This memo covers a search through 11 crystals of two elements for a transverse speed of sound of 4.284 km/s, with a tolerance of 0.100 km/s. I run PET-OMat-S calculations in UPET 0.3.1 on one candidate at a time. The table below gives the known mean atomic mass of each candidate.

```
candidate,mean atomic mass (u)
Mn3Ge (Pm-3n),59
AgMo (P2_1/m),102
TiO2 (Pbcn),27
CaO (rock salt),28
CrCu5 (Cmmm),62
RuS2 (Pa-3),55
Mn2Fe3 (C2/m),55
BaO (rock salt),77
Si3Sb4 (P31c),82
Si3C (P-4m2),24
TiRe2 (P6_3/mmc),140
```

Earlier results for crystals of two elements show that those with a higher mean atomic mass mostly have a lower transverse speed of sound. This relation guides the choice among the candidates.

1. I began with Mn3Ge. Its transverse speed of sound comes out as 3.199 km/s.
2. Since the result is below the target, I picked a crystal with a lower mean atomic mass: CaO, at 28 u. It gives 4.687 km/s.
3. Above the target, so next comes RuS2, whose mean atomic mass is higher at 55 u. It gives 4.312 km/s.

The result meets the target value 4.284 km/s, so this is the crystal I was looking for.